Calculations with SCAN+rVV10 in VASP search 10 crystals that contain scandium for a band gap of 2.8 eV, within 0.1 eV, one candidate at a time. For each candidate, earlier calculations already provide the formation energy. The following table summarises these values.

```
candidate	structure	formation energy (eV/atom)
ScRhS	half-Heusler	-1.169
ScSiSe3	P-31m	-1.186
ScRhTe	half-Heusler	-1.252
ScSiTe3	P-31m	-0.743
ScTaSn2O6	Fm-3m	-2.466
ScVO4	I4_1/amd	-3.246
ScSiS3	P-31m	-1.456
ScRhSe	half-Heusler	-1.159
ScTaPb2O6	Pmm2	-2.614
ScInSeS	R3m	-1.426
```

The choice follows a trend from earlier results for crystals that contain scandium: those with a higher formation energy mostly have a smaller band gap.

1. We begin with ScSiTe3 and obtain 0.8 eV.
2. The value lies below the target, and ScTaSn2O6, with a lower formation energy of -2.466 eV/atom, comes next. The calculation yields 2.2 eV.
3. A linear estimate calls for a formation energy of about -3.204 eV/atom. The nearest candidate still untried is ScVO4, at -3.246 eV/atom, and its result is 3.0 eV.
4. Too high, so we pick a crystal with a higher formation energy. The choice is ScTaPb2O6, at -2.614 eV/atom, which gives 2.8 eV.

At 2.8 eV, ScTaPb2O6 lies close enough to 2.8 eV, and four runs complete the search.